At which strain along [100] under uniaxial stress does the density of WMoSi4 (P2) come to 8.10 g/cm³? The tolerance is 0.01 g/cm³. Runs are done with PBEsol in VASP. The choice is limited to 0, +1.5, +3 and +4.5 %. Runs at other settings are not possible.

At 0 %, the first calculation gives 8.17 g/cm³.
The value so far is too high. It is known that stretching a crystal usually lowers its density. So the next setting is +1.5 %. It gives 8.10 g/cm³.
The target was 8.10 g/cm³. This result is within the tolerance. No further runs are needed.